A crystal with a prescribed surface energy from among films with (110) faces that contain molybdenum

Among 9 films with (110) faces that contain molybdenum, I looked for one with a surface energy of 2.9 J/m² within 0.1 J/m², calculating the surface energy with r2SCAN in the unnamed plane-wave code for one candidate at a time.

Earlier calculations provide the mean nearest-neighbour distance for each of the candidates. These values are collected in the table below.

```
candidate       crystal structure    film  mean nearest-neighbour distance (Å)
Nb4WMo5(110)               P4/mmm   4.5 Å                               2.6061
TaMoN(110)                 P4/nmm   6.5 Å                               2.1488
MoSiGe(110)                  I4mm  11.5 Å                               2.5649
TiTa4Mo5(110)              P4/mmm   4.5 Å                               2.6372
Cs2TlMoF6(110)              Fm-3m  10.1 Å                               2.2976
W4Mo3(110)                 I4/mmm   4.4 Å                               2.5734
CoMo2S4(110)                 C2/m   9.2 Å                               2.2882
Nb2Mo3(110)                  C2/m  12.7 Å                               2.6780
WMoN(110)                    P2/m   7.4 Å                               2.0961
```

The choice of candidates was guided by earlier results for films with (110) faces that contain molybdenum, in which a larger mean nearest-neighbour distance was mostly accompanied by a higher surface energy.

I started the search with MoSiGe(110), whose surface energy came out as 2.1 J/m².

Since the result is below the target, the next candidate was Nb2Mo3(110), with a larger mean nearest-neighbour distance of 2.6780 Å. This gave 3.1 J/m².

Drawing a straight line through the two most recent points, I expect the target at a mean nearest-neighbour distance of roughly 2.6554 Å. I therefore calculated TiTa4Mo5(110), whose mean nearest-neighbour distance of 2.6372 Å is the closest left, and obtained 2.8 J/m².

This agrees with 2.9 J/m² within the tolerance, so no further candidates needed to be examined.